## On the biaxial strain in the (0001) plane required for a given density of PtBiSb (R3)

For PtBiSb (R3), the biaxial strain in the (0001) plane is sought at which the density comes to 12.35 g/cm³, within 0.01 g/cm³. Each run is a calculation with PBEsol in VASP. The set of settings at which calculations were possible is limited to -1.5, -1, -0.5 and 0 %.

The search begins at 0 %, where the value obtained is 12.19 g/cm³.

The search has so far produced a value that is too low. As stretching a crystal usually lowers its density, the next run is made at −1 %, which returns 12.30 g/cm³.

On a linear estimate from the last two points, the target should be reached at roughly −1.45 %. At −1.5 %, the nearest setting available, the calculation gives 12.36 g/cm³.

Since this agrees with the target of 12.35 g/cm³ to within the tolerance, the search concludes after three runs.